## Finding a crystal with a chosen effective hole mass among sheets that contain hafnium

The question is which of 8 sheets that contain hafnium has an effective hole mass of 0.19 mₑ, to within 0.01 mₑ. To answer it, we calculate the effective hole mass candidate by candidate, using LDA in SIESTA 5.4.2.

Here is the band gap for each candidate, as found in earlier calculations:

```
candidate          form  band gap (eV)
ZrHfSe4    single layer           0.35
HfSeS          3 layers           0.30
HfS2       single layer           0.96
HfIN       single layer           0.76
ZrHf2S6    single layer           0.93
HfSnO3         2 layers           2.29
Hf3TeSeS4  single layer           0.49
HfPtSe3S   single layer           0.49
```

For sheets that contain hafnium, a larger band gap mostly goes with a larger effective hole mass, as earlier results show. That helps us decide which candidate to try.

1. We begin with HfIN, and the result is 0.41 mₑ.
2. To bring the value down, we go to a crystal with a smaller band gap: HfSeS, at 0.30 eV. This gives 0.19 mₑ.

This crystal matches the target of 0.19 mₑ, so we are done after two runs.